Identifying a crystal with a chosen density among crystals of space group Immm

The density is to be calculated, candidate by candidate, for 11 crystals of space group Immm until one matches 2.629 g/cm³ within 0.200 g/cm³. All runs use PBE in the unnamed code. The table lists each candidate with its known mean atomic mass.

```json
[
  {"candidate": "Mg3Se", "mean atomic mass (u)": 38},
  {"candidate": "TiRu3O8", "mean atomic mass (u)": 40},
  {"candidate": "YPtC2N2", "mean atomic mass (u)": 56},
  {"candidate": "HfC5", "mean atomic mass (u)": 40},
  {"candidate": "GaAuC2N2", "mean atomic mass (u)": 53},
  {"candidate": "Zr4Ag", "mean atomic mass (u)": 95},
  {"candidate": "Sn2F", "mean atomic mass (u)": 85},
  {"candidate": "AlH3", "mean atomic mass (u)": 8},
  {"candidate": "TaH5", "mean atomic mass (u)": 31},
  {"candidate": "BeIr2", "mean atomic mass (u)": 131},
  {"candidate": "Hf2Pd2Se2Br2O3", "mean atomic mass (u)": 85}
]
```

Prior data on crystals of space group Immm link a higher mean atomic mass with a higher density in most cases. This relation directs the search. Starting with Hf2Pd2Se2Br2O3, we obtain a density of 6.253 g/cm³. To lower the result, the search moves to a lower mean atomic mass with YPtC2N2 (56 u), which gives 5.633 g/cm³. Too high: the next candidate needs a lower mean atomic mass. TaH5, at 31 u, yields 5.290 g/cm³. The value is too high. Next comes AlH3, with a lower mean atomic mass of 8 u, giving 1.200 g/cm³. Outcome of the search: no match. The guiding rule and the data so far call for a mean atomic mass between 8 u and 31 u. No untried candidate lies in this window. Across four runs, the closest value, 1.200 g/cm³, was obtained for AlH3.